The goal is an in-plane stress of -11.28 GPa for TiV4Si3 (I4/mcm), with a tolerance of 1.00 GPa. We vary the biaxial strain in the (001) plane and calculate each case with LDA in CP2K. Not every setting can be computed. The runs are limited to -2.4, -1.2, +1.2 and +2.4 %.

A first calculation at -1.2 % gives -5.59 GPa.

Here the result is too high. Since more stretching needs more tensile stress, we can tell where to look rather than guess. The next run uses -2.4 %, and it yields -11.36 GPa.

This is within the tolerance of the target, so the search ends after two runs.